## The biaxial strain in the (110) plane that gives Ca6SiSnO2 (P4/mmm) a chosen strain normal to the plane

At which biaxial strain in the (110) plane does the strain normal to the plane of Ca6SiSnO2 (P4/mmm) reach 1.0 %? A deviation of 0.1 % is allowed. The runs use PBEsol+D3 in SIESTA. The settings at which a calculation may be performed are restricted to -2.4, -1.2, +1.2 and +2.4 %.

The first result is -0.5 %. It comes from the run at +1.2 %.

So far the result was too low. It is known that a crystal that is stretched in a plane usually gets thinner across it. That pointed to -2.4 % as the next setting. The run gave 1.0 %. The target is 1.0 %, and this is within the tolerance. We stop here.